## Finding the biaxial strain in the (010) plane that gives RhRu (C2) a chosen strain normal to the plane

We want to find the biaxial strain in the (010) plane at which RhRu (C2) has a strain normal to the plane of 0.501 %, give or take 0.070 %. To do so, we run calculations with r2SCAN in VASP. It helps to keep in mind that the calculations cover just -1, -0.5, +0.5 and +1 %, and nothing beyond these settings.

We begin at −0.5 %, which gives 0.349 %.

The value so far is too low. Since a crystal that is stretched in a plane usually gets thinner across it, the next setting to try is −1 %, on the side this points to. It gives 0.708 %.

The target of 0.501 % lies between the results for −1 % and −0.5 %, two neighbouring settings, but neither of them comes within the tolerance. The closer of the two is −0.5 %, with 0.349 %. A straight line drawn between the two results would reach the target at about −0.71 %.